We sought the number of layers at which the band gap of WMoSe3S (Pmn2_1) reached 0.528 eV to within 0.050 eV, using PBE+D3(BJ) calculations in the unnamed plane-wave code. Only the settings 1, 2, 3 and 4 layers were accessible to the calculations.

Starting at 2 layers, we obtained 1.074 eV. The result exceeded the target. To find the direction, a second run followed at 1 layer, which gave 1.531 eV.

The previous step led away from the target, so 4 layers came next. It gave 0.510 eV. This was within the tolerance, and the search ended after three runs.